**Exercise: finding a wanted density of states near the Fermi level among crystals that contain vanadium**

Problem: which of 9 crystals that contain vanadium has a density of states near the Fermi level of 0.47 states/eV per atom, within 0.03 states/eV per atom? We calculate the density of states near the Fermi level one candidate at a time, with PBEsol in CP2K 2026.2. Earlier calculations give the volume per atom of each candidate. The table below lists these values.

```
candidate,structure,volume per atom (Å³)
ScVPt2,Amm2,15.8
V7Co,I4/mmm,12.4
V2Si3Ge,C2,13.0
VW2Si3Ge3,I4mm,14.1
NbVN2,Pmm2,9.6
TaVN2,Imm2,9.6
V3W,Fm-3m,13.6
TaVRu2,P4/mmm,14.4
VMn,CsCl type,11.6
```

Earlier results for crystals that contain vanadium show a trend. Those with a larger volume per atom mostly have a higher density of states near the Fermi level. We use this to guide the choice. A first calculation for V3W yields a density of states near the Fermi level of 1.34 states/eV per atom. This is too high. So we choose a crystal with a smaller volume per atom: NbVN2, with 9.6 Å³. It gives 0.13 states/eV per atom. The result falls short of the target. The next candidate should have a larger volume per atom. We take V7Co, whose volume per atom is 12.4 Å³, and obtain 0.87 states/eV per atom. From the last two points, a straight line predicts a volume per atom of roughly 10.9 Å³. The nearest remaining crystal is VMn, with 11.6 Å³. It yields 0.35 states/eV per atom. Consider the range that the search rule and the earlier results allow. The wanted volume per atom lies between 11.6 Å³ and 12.4 Å³. We check the untried candidates against this range. None of them falls inside it. The best result remains 0.35 states/eV per atom, obtained for VMn.